The strain along [100] under uniaxial stress at which the minimum direct gap of HfSnO4 (Cmmm) attains 4.117 eV, within 0.030 eV, was located by means of G0W0@PBEsol calculations in VASP. All calculations were carried out on structures relaxed beforehand with PBEsol. Runs are available at -2.4, -1.2, 0, +1.2 and +2.4 % and at no other settings.

The first run was performed at 0 % and gave 3.977 eV. With the value too low and only one run available, the direction was uncertain, so a second calculation was carried out at +2.4 %. It gave 3.792 eV. As the result moved the wrong way, the next point was chosen on the opposite side, at -1.2 %, where the value was 4.070 eV. As the shift was in the right sense but too small, the search continued to -2.4 %, where the value was 4.195 eV. Although the target of 4.117 eV is bracketed by the results for -2.4 % and -1.2 %, two neighbouring settings, neither lies within the tolerance, so the search stops without a match. The closest result is 4.070 eV, obtained with -1.2 %. Interpolating linearly, the target would be reached at roughly -1.7 %.